### Which of the crystals of space group Pc has the wanted band gap

One candidate at a time, rev-vdW-DF2 runs in VASP 6.6.1 look for a crystal among 15 crystals of space group Pc with a band gap of 0.518 eV, within 0.060 eV.

From earlier calculations, the candidates have the following formation energies:

\begin{tabular}{lr}
\hline
candidate & formation energy (eV/atom) \\
\hline
PdPtSe2S2 & -0.3031 \\
GeSeS & -0.3036 \\
Ge4Se3S & -0.2817 \\
As4SeS & 0.0415 \\
As4SeO & -0.1242 \\
SnPbCl2O2 & -1.3394 \\
GePbO2 & -1.3384 \\
Pd2TeSe3 & -0.2681 \\
GeSnSeS & -0.4203 \\
Pd2SeS3 & -0.3434 \\
Sn2Se3S & -0.3775 \\
Pd2Se3S & -0.2789 \\
Ge4TeSeS2 & -0.2458 \\
PdPtTeSe3 & -0.2278 \\
SnSeS & -0.3255 \\
\hline
\end{tabular}

Earlier results for crystals of space group Pc show that a higher formation energy mostly goes with a smaller band gap, which guides the choice. The first candidate, Pd2Se3S, gives 0.000 eV. To go up, the next choice is GeSnSeS, whose formation energy of −0.4203 eV/atom is lower. It gives 0.841 eV. From the last two results, a straight line points to a formation energy near −0.3660 eV/atom. Sn2Se3S is nearest among those left, with −0.3775 eV/atom, and gives 0.469 eV. This crystal fits the target, so the search stops here.